Search of crystals that contain selenium for a target density

Objective: identify which of 14 crystals that contain selenium has a density of 5.821 g/cm³, within 0.200 g/cm³. The density is calculated with PBEsol in SIESTA, one candidate at a time.

Known mean atomic mass for all candidates:

| candidate | structure | mean atomic mass (u) |
|---|---|---|
| Mg2TeSe | P4/mmm | 64 |
| Pb3Te2Se | C2/m | 159 |
| PtGeTeSe | P4/mmm | 119 |
| Cd3Te2Se | P-6m2 | 112 |
| Pb2TeSe | P4/mmm | 155 |
| InCu2BSe4 | I-4 | 71 |
| TaSe2 | Pa-3 | 113 |
| Pt4SeS3 | Pm-3m | 119 |
| Cd8TeSe7 | P3m1 | 99 |
| Mo4Se3 | R-3m | 89 |
| Ba4Ge2Te3Se4S | Pm | 102 |
| Hg4TeSeS2 | R3m | 134 |
| HgSe | zinc blende | 140 |
| NbCu3Se2S2 | Cmm2 | 63 |

For crystals that contain selenium, earlier results show that those with a higher mean atomic mass mostly have a higher density. The next candidate is chosen on this basis.

NbCu3Se2S2 is calculated first. Its density is 4.947 g/cm³. To raise the value, a crystal with a higher mean atomic mass is taken: InCu2BSe4, at 71 u. Its result is 5.681 g/cm³. The target of 5.821 g/cm³ is met by this crystal, and the search stops here.